### Share of Mg replaced by Ca and the volume per atom of MgCl2 (CdI2 type)

Problem: determine the share of Mg replaced by Ca that gives MgCl2 (CdI2 type) a volume per atom of 24.00 Å³ ± 0.30 Å³. Method: PET-MAD-S 1.6+D3(BJ), as run in UPET. Only the settings 0, 25, 50, 75 and 100 % can be computed.

We begin at 75 %, which yields 26.11 Å³. With the value above the target and no trend yet known, the next run is at 25 %. It yields 23.34 Å³.

The target lies between the results at 25 % and 75 %, so the next run is at 50 %, between the two. It gives 24.69 Å³. The search ends without a match. Between the neighbouring settings 25 % and 50 % the result passes the target of 24.00 Å³, yet both results lie outside the tolerance. 25 % comes closest, at 23.34 Å³. Linear interpolation puts the target at about 37 %.